We look for an estimated Vickers hardness of 18.0 GPa, within 0.7 GPa, among 14 crystals of three elements. Each candidate is calculated in turn with PBEsol in VASP 6.6.1.

Earlier calculations give the following values of mean nearest-neighbour distance for the candidates.

```
candidate	structure	mean nearest-neighbour distance (Å)
InSiP	R3m	2.417
Al4AsN3	P-43m	2.011
Ga4As3P	P-43m	2.405
Al3InAs4	P-43m	2.486
Si3GeC2	Cc	1.978
B3AsP2	Cmc2_1	1.967
Al5As3P2	I-4m2	2.412
Ga2AsP	Pmn2_1	2.375
Si4GeC5	I-4	1.895
In3AsP2	I-4m2	2.566
Si5Sn2C	Cmm2	2.202
Ga3As2N	Cmc2_1	2.130
Si7GeSn2	Imm2	2.421
Ga4SbAs3	P6_3mc	2.478
```

Among crystals of three elements, a larger mean nearest-neighbour distance has mostly gone with a lower estimated Vickers hardness in earlier results. The search uses this to pick candidates.

The first candidate is B3AsP2, with an estimated Vickers hardness of 22.8 GPa. Since the value lies above the target, we take Ga3As2N, whose mean nearest-neighbour distance is larger at 2.130 Å. Its result is 8.3 GPa. The linear estimate from the last two results is a mean nearest-neighbour distance of about 2.021 Å. The closest remaining candidate is Al4AsN3 (2.011 Å). It gives 10.4 GPa. Below the target. Next is Si3GeC2, with a mean nearest-neighbour distance of 1.978 Å, which is smaller. The calculation gives 17.6 GPa. Since this lies within the tolerance, the search ends with this crystal.